**Searching crystals of space group P-3m1 for the desired Debye temperature**

The aim here is to find which of 13 crystals of space group P-3m1 has a Debye temperature of 482.5 K within 10.0 K, calculating the Debye temperature with PBEsol in VASP for one candidate at a time. The mean atomic mass, already known for each candidate, is listed in the following table.

```
candidate  mean atomic mass (u)
Al3FeNi2                  42.36
SrCa2Te3                  91.76
GdY2N3                    62.85
Hf2TiC3                   73.48
SrCa2Se3                  67.45
Sr2CaO3                   43.89
SnPb2S3                  104.88
KTlCl2                    78.59
SrCa2S3                   43.99
Cd3Se2S                   87.87
Zr3C2                     59.54
CdPb2S3                  103.83
Ti3Al2Mo                  48.92
```

The choice of candidates was guided by a trend seen earlier for crystals of space group P-3m1: where the mean atomic mass is higher, the Debye temperature is mostly lower.

For Zr3C2, the first candidate, the calculated Debye temperature is 423.4 K.

As the result falls short of the target, Ti3Al2Mo, with a lower mean atomic mass of 48.92 u, is calculated next and gives 487.0 K.

This crystal meets the target within the tolerance and ends the search.